## Finding the biaxial strain in the (111) plane at which HgPt3 (Cu3Au type) reaches a target volume per atom

The aim of this numerical experiment is to find the biaxial strain in the (111) plane at which the volume per atom of HgPt3 (Cu3Au type) reaches 16.010 Å³, within 0.010 Å³, using PBEsol calculations in VASP. Within the present set of calculations, the setting can take only the values -0.8, 0, +0.8 and +1.6 %, and values in between are not accessible.

The first run, at 0 %, gives 16.090 Å³. As the current result is too high and stretching a crystal usually gives it more volume, the search continues on the side this indicates, with -0.8 %. That run gives 16.013 Å³. Since this falls inside the tolerance, the search ends, after two runs in total.